The aim is a crystal among 10 crystals that contain palladium whose maximum atomic spin moment is 4.61 μB, within 0.01 μB. The maximum atomic spin moment is obtained with PBE+U in VASP for one candidate after another.

Earlier calculations provide the volume per atom of all candidates. They are listed here.

| candidate | volume per atom (Å³) |
|---|---|
| EuPd4Si4 (I4/m) | 18.4 |
| Eu6Al16Pd7 (Fm-3m) | 19.2 |
| Gd4Ga2Pd4Si (C2/c) | 20.7 |
| GdCd4Pd (Cmcm) | 23.2 |
| EuGaPd2 (Pnma) | 20.2 |
| EuAl3Pd2 (P6/mmm) | 18.9 |
| GdAlPd2 (Pnma) | 19.0 |
| GdGa2Pd3 (P6/mmm) | 18.4 |
| Rb4MnPd3F12 (Cmmm) | 16.3 |
| Gd5Ni6Pd3As7 (P-6) | 17.5 |

Earlier results for crystals that contain palladium show that those with a larger volume per atom mostly have a larger maximum atomic spin moment. This trend guided the choice of candidates.

First, Eu6Al16Pd7 is calculated: 6.77 μB. This is too high, so a crystal with a smaller volume per atom is next: Rb4MnPd3F12, at 16.3 Å³. It gives 4.61 μB. This is the crystal that was looked for, and the search ends.